Minimum direct gap across crystals that contain selenium and choice of a crystal with the wanted value

The aim is to identify, among 11 crystals that contain selenium, one with a minimum direct gap of 2.6 eV (within 0.1 eV), calculating candidates one after another with r2SCANh in the unnamed plane-wave code. Prior to computing the properties, each structure was relaxed with PBEsol. Each candidate's mean atomic mass, known before the search, is shown below.

| candidate | structure | mean atomic mass (u) |
|---|---|---|
| MgBe4Se4S | Imm2 | 40.83 |
| Be4PbSe4S | Imm2 | 59.12 |
| Cd5TeSe2S2 | I-4m2 | 91.17 |
| Be4CdSe4S | Imm2 | 49.64 |
| Mg3Zn2Se5 | I4/mmm | 59.85 |
| Be4HgSe4S | Imm2 | 58.46 |
| Zn4Se3S | R3m | 66.31 |
| MgBe3SeS3 | R3m | 28.31 |
| Be4SnSe4S | Imm2 | 50.27 |
| ZrSe2 | P2_1/c | 83.06 |
| Be3CdSeS3 | R3m | 39.32 |

For crystals that contain selenium, earlier results indicate that the minimum direct gap is mostly smaller where the mean atomic mass is higher. This relation was used to choose candidates.

First in line is MgBe3SeS3, yielding 3.5 eV. The value lies above the target. The search therefore moves to Be4CdSe4S, whose mean atomic mass of 49.64 u is higher, and obtains 3.4 eV. Too high. A crystal with a higher mean atomic mass is chosen, Zn4Se3S (66.31 u), and gives 2.6 eV. This crystal is therefore the one sought, and the search ends here.